The aim was to identify, among 11 crystals of space group R-3m, a crystal whose maximum zone-centre phonon frequency without LO shift is 1122.64 cm⁻¹ to within 20.00 cm⁻¹, with each candidate calculated in turn by MACE-MPA-0 in MACE 0.3.16. Earlier calculations provide the mean nearest-neighbour distance for every candidate, as summarized below.

| candidate | mean nearest-neighbour distance (Å) |
|---|---|
| Ba2HgB2O6 | 1.75 |
| MgAg | 2.92 |
| TiWC2 | 2.16 |
| Hf2Al3Rh | 2.72 |
| Mg2BiBr | 2.97 |
| TaNbIn2Fe4 | 2.68 |
| Al2Cu3Ag3 | 2.62 |
| Zr3Hf2C5 | 2.34 |
| Y4GaN5 | 2.38 |
| Na7AgO4 | 2.15 |
| Fe3Pd2 | 2.62 |

Earlier results for crystals of space group R-3m show that those with a larger mean nearest-neighbour distance mostly have a lower maximum zone-centre phonon frequency without LO shift. This guides the choice among the candidates.

We began with Zr3Hf2C5, whose maximum zone-centre phonon frequency without LO shift comes out as 662.86 cm⁻¹. The value lies below the target, and the next candidate, Ba2HgB2O6, has a smaller mean nearest-neighbour distance of 1.75 Å. It yields 1113.89 cm⁻¹. After two runs, Ba2HgB2O6 yields 1113.89 cm⁻¹, which satisfies the target.